Strain along [1-100] under uniaxial stress as a control on the uniaxial stress of InAgO2 (R-3m)

We ask at which strain along [1-100] under uniaxial stress the uniaxial stress of InAgO2 (R-3m) reaches 3.05 GPa, within 0.30 GPa, and answer with PBEsol calculations in the unnamed plane-wave code. Runs are available at -2.4, -1.2, +1.2 and +2.4 % and at no other setting.

The search begins at +1.2 %, which gives 1.55 GPa. With the value too low, the study turns to the side that the physics favours, because more stretching needs more tensile stress. It runs +2.4 % and obtains 3.06 GPa. The result lies within the tolerance, which ends the search after two runs.